**Finding a wanted density of states near the Fermi level among crystals of space group P-31m**

Among 11 crystals of space group P-31m, one with a density of states near the Fermi level of 0.977 states/eV per atom is sought. The tolerance is 0.030 states/eV per atom. Candidates are calculated one after the other with r2SCAN in VASP. The geometries were not relaxed in these runs. They had been relaxed with PBEsol before. For all candidates, the mean atomic mass is known in advance. The values follow.

\begin{tabular}{lr}
\hline
candidate & mean atomic mass (u) \\
\hline
Pd2Ir7 & 173.15 \\
W2N & 127.23 \\
Ni2Ir7 & 162.55 \\
Mn2Ir7 & 161.71 \\
Nb2N & 66.61 \\
Cr2N & 39.33 \\
Mo2N & 68.64 \\
Fe2N & 41.90 \\
V2N & 38.63 \\
Fe2Ir7 & 161.91 \\
Ta2N & 125.30 \\
\hline
\end{tabular}

Earlier results cover crystals of space group P-31m. In them, a higher density of states near the Fermi level usually accompanies a higher mean atomic mass. That trend guides which candidate comes next.

The search starts with W2N. The result is 0.518 states/eV per atom. Too low. The next pick is Pd2Ir7, whose mean atomic mass is higher, at 173.15 u. The result is 1.121 states/eV per atom. Linear estimate: the target lies at a mean atomic mass of about 162.18 u. Among those left, Fe2Ir7 is closest, with 161.91 u. It gives 1.001 states/eV per atom. It matches the target of 0.977 states/eV per atom. The search stops after three runs.